In this section I look among 13 crystals that contain tin for one whose Fermi velocity is 4.5 ×10⁵ m/s, to within 0.3 ×10⁵ m/s. Each candidate was calculated in turn with revPBE, using GPAW.

I list here the mean atomic mass of the candidates, a quantity already available for all of them.

| candidate | structure | mean atomic mass (u) |
|---|---|---|
| Ni2CuSn | F-43m | 74.91 |
| PtSn2 | fluorite | 144.17 |
| Ti3Sn | Cu3Au type | 65.58 |
| LiMgPtSn | F-43m | 86.26 |
| CoNi2Sn | F-43m | 73.76 |
| CuAuPtSn | F-43m | 143.58 |
| GeSn2C | R3m | 80.52 |
| SiSn | P-3m1 | 73.40 |
| InAuPtSn | F-43m | 156.40 |
| Ni2PdSn | F-43m | 85.63 |
| Ni2AuSn | F-43m | 108.27 |
| Cu2AgSn | F-43m | 88.42 |
| PtSn | NiAs type | 156.90 |

My choice is guided by earlier results for crystals that contain tin, in which those with a higher mean atomic mass mostly also show a higher Fermi velocity.

I began with Ti3Sn, for which the Fermi velocity comes out as 1.8 ×10⁵ m/s. Too low. The next choice is therefore Cu2AgSn, with a higher mean atomic mass of 88.42 u. Its result is 11.4 ×10⁵ m/s. A linear estimate from the last two results places the target near a mean atomic mass of 72.00 u. The closest remaining candidate is SiSn (73.40 u), which gives 4.1 ×10⁵ m/s. A straight line through the last two results puts the target at a mean atomic mass of about 74.22 u. Of the remaining candidates, CoNi2Sn comes nearest, at 73.76 u, and it gives 2.1 ×10⁵ m/s. The result for CoNi2Sn moved away from the target, contrary to the rule of thumb, so the mean atomic mass is evidently not all that matters. I continue the search nonetheless. Since the value falls short of the target, the next candidate should have a higher mean atomic mass. I chose LiMgPtSn (86.26 u) and obtained 9.5 ×10⁵ m/s. The straight line through the previous two points meets the target at a mean atomic mass near 77.81 u. I chose GeSn2C, at 80.52 u, as the nearest remaining candidate and found 4.5 ×10⁵ m/s. The search is over: this is the crystal that meets the target of 4.5 ×10⁵ m/s.